### Screening films with (110) faces for a specified ionisation energy

Using HSE06 in the unnamed plane-wave code, we calculate the ionisation energy of 11 films with (110) faces one after the other until one reaches 5.848 eV within 0.100 eV. Earlier calculations give the band gap of each candidate, as the following table lists.

<table>
<tr><th>candidate</th><th>crystal structure</th><th>film</th><th>band gap (eV)</th></tr>
<tr><td>MgVO3(110)</td><td>Cmcm</td><td>14.0 Å</td><td>3.5</td></tr>
<tr><td>Ba2Sn3O8(110)</td><td>C2/m</td><td>17.1 Å</td><td>3.6</td></tr>
<tr><td>Ti3Pb2O8(110)</td><td>C2/m</td><td>5.3 Å</td><td>4.2</td></tr>
<tr><td>TiO2(110)</td><td>Pbcn</td><td>10.5 Å</td><td>4.3</td></tr>
<tr><td>Mg2V2O7(110)</td><td>C2/m</td><td>5.0 Å</td><td>4.5</td></tr>
<tr><td>GeSn4Te5(110)</td><td>I4</td><td>13.9 Å</td><td>1.2</td></tr>
<tr><td>Sr2ZnAsP(110)</td><td>Cmc2_1</td><td>4.1 Å</td><td>1.6</td></tr>
<tr><td>LaTaO4(110)</td><td>Cmc2_1</td><td>7.6 Å</td><td>5.4</td></tr>
<tr><td>NiMoO4(110)</td><td>Cmcm</td><td>14.1 Å</td><td>3.1</td></tr>
<tr><td>ScTaO4(110)</td><td>P2/c</td><td>3.7 Å</td><td>5.3</td></tr>
<tr><td>Pb7Se2S5(110)</td><td>C2/m</td><td>8.2 Å</td><td>1.7</td></tr>
</table>

Earlier results for films with (110) faces show that those with a larger band gap mostly have a higher ionisation energy. This guides the choice of candidates.

A first calculation, for Sr2ZnAsP(110), returns 3.509 eV. Too low a value calls for a larger band gap. With 3.6 eV, Ba2Sn3O8(110) fits, and its calculation yields 5.873 eV. This is the crystal the search looks for, and the search ends after two runs.